Which of 15 crystals with the rock-salt structure has a lattice parameter a of 5.7298 Å, to within 0.0900 Å? We calculate the lattice parameter a for one candidate at a time, using LAK in VASP. For every candidate we already know the mean atomic mass, as shown in the following table.

```
candidate  mean atomic mass (u)
ZrO                       53.61
SbSe                     100.37
CaS                       36.07
NbN                       53.46
LaBi                     173.94
NaBr                      51.45
LaN                       76.46
BaS                       84.70
InN                       64.41
PdSb                     114.09
CsI                      129.91
BiTe                     168.29
CeN                       77.06
HfC                       95.25
InTe                     121.21
```

For crystals with the rock-salt structure, earlier results suggest that the lattice parameter a is mostly larger where the mean atomic mass is higher. This is our guide in choosing the next candidate. We begin with CsI, which gives a lattice parameter a of 7.7572 Å. That is too high, so we pick a crystal with a lower mean atomic mass: NaBr, whose mean atomic mass is 51.45 u. It gives 5.8719 Å. The result is above the target, so the next candidate should have a lower mean atomic mass. We choose CaS, with 36.07 u, and get 5.7336 Å. This lies within the tolerance, so we have found our crystal after three runs.